Target: lattice parameter a of Li4BrCl3 (R-3m) at 3.684 Å ± 0.010 Å. Variable: pressure. Method PBE, program SIESTA. Runs are available only at 0, 2, 4 and 8 GPa.

Initial setting 8 GPa, result 3.507 Å.

Because pressure usually shortens the lattice parameters, a value that is too low calls for a step toward 4 GPa. Run at 4 GPa: 3.596 Å.

A line through the last two results gives about 0.0 GPa. Nearest setting is 0 GPa, result 3.729 Å.

Estimate by straight line: 1.4 GPa. Next run at 2 GPa: 3.656 Å.

Between 0 GPa and 2 GPa, which are neighbours among the available settings, the result passes 3.684 Å, but neither run is within tolerance. Best available: 2 GPa, 3.656 Å. Estimated crossing by linear interpolation: about 1.2 GPa.